## Young's modulus across crystals that contain nickel: looking for a match

I am searching 13 crystals that contain nickel for a Young's modulus of 149.2 GPa, within 2.0 GPa, calculating one candidate at a time with EAM in LAMMPS.

Listing the volume per atom of each candidate, taken from calculations done before:

\begin{tabular}{lr}
\hline
candidate & volume per atom (Å³) \\
\hline
Fe3Co2Ni3 (Pm) & 11.21 \\
Fe3Co3Ni5Pt (Pm) & 11.28 \\
Fe2CoNi2Pd3 (Amm2) & 12.82 \\
CoNiPd2 (Pmm2) & 13.15 \\
Co3Ni3Pd (R3) & 11.67 \\
Fe3Ni5Pt4 (Pmmm) & 11.98 \\
AlNi (P4/mmm) & 11.36 \\
NiCu2Pt (R-3m) & 12.10 \\
NiCu7Ag2Pt2 (Pmmm) & 12.94 \\
Co2Ni4Pd (R-3m) & 11.67 \\
FeCo5NiPt (Immm) & 11.34 \\
Co3Ni4Pd (P2/m) & 11.57 \\
Fe3CoNi8 (Pmmm) & 11.12 \\
\hline
\end{tabular}

Among crystals that contain nickel, a larger volume per atom has mostly gone with a lower Young's modulus in earlier results, so I let that guide the choice.

The first candidate is CoNiPd2, and its Young's modulus comes out as 137.4 GPa. Too low. I moved to Fe2CoNi2Pd3, whose volume per atom is smaller (12.82 Å³), and got 135.3 GPa. Against the rule of thumb, Fe2CoNi2Pd3 took the result further from the target, which shows the volume per atom is not all that matters. To bring the value up I chose NiCu2Pt, whose volume per atom of 12.10 Å³ is smaller. Its result is 136.9 GPa. The result is below the target, so I picked Co3Ni3Pd, with a smaller volume per atom of 11.67 Å³. Result: 163.2 GPa. Linear estimate: volume per atom about 11.90 Å³. Nearest remaining: Fe3Ni5Pt4, 11.98 Å³. Result: 148.2 GPa. Good enough: this crystal meets the target, and it took five runs.